This page tracks a search: what pressure brings the lattice parameter a of Ti2NbMoN4 (P4/mmm) to 3.0271 Å, to within 0.0010 Å? The calculations use PBEsol in VASP. We pick the answer from 0, 2, 4, 6 and 8 GPa, because those are the only settings we can run.

Our first run uses 6 GPa and returns 3.0095 Å. With the value too low, we turn to 2 GPa, because pressure usually shortens the lattice parameters. This run gives 3.0215 Å. From the last two runs, a linear estimate gives about 0.1 GPa. The nearest setting we can use is 0 GPa, and it gives 3.0277 Å. That is close enough to the target of 3.0271 Å, and the search ends.